Finding the pressure that gives Sr2ZrHfO6 (Fm-3m) a chosen band gap

At what pressure does the band gap of Sr2ZrHfO6 (Fm-3m) reach 3.78 eV, to within 0.01 eV? We answer this with calculations using PBE in Quantum ESPRESSO. The crystal structures used here had been relaxed beforehand with PBEsol. The choice is restricted to 0, 5, 10 and 15 GPa, since these are the only settings at which a run can be made.

Our first calculation is made at 0 GPa. It gives 3.63 eV. An extreme setting was used first, and it produced a value below what we want. The search can only go one way from there. The next run, with 10 GPa, gives 3.74 eV. A linear estimate from the last two runs puts the target near 13.6 GPa. The nearest setting we can use is 15 GPa, and it gives 3.78 eV. The search is finished, since this value is close enough to 3.78 eV. It took three runs.